For TaAsF8 (Cmmm), the lattice parameter a depends on the pressure. The aim is a lattice parameter a of 5.8366 Å, within 0.0100 Å. We calculate it with PBE+D3(BJ) in GPAW 26.7.0. The choice of setting is limited. A run can be made at 0, 0.5, 1, 1.5 and 2 GPa only.

The search starts at 0.5 GPa, which gives 5.9150 Å. So far the result is too high. It is known that pressure usually shortens the lattice parameters. The search therefore moves to 1.5 GPa. The value there is 5.7894 Å. The last two runs define a straight line. It meets the target at roughly 1.12 GPa. The closest setting available is 1 GPa, with a result of 5.8350 Å. The run at 1 GPa gives 5.8350 Å, which meets the target of 5.8366 Å. This required three runs.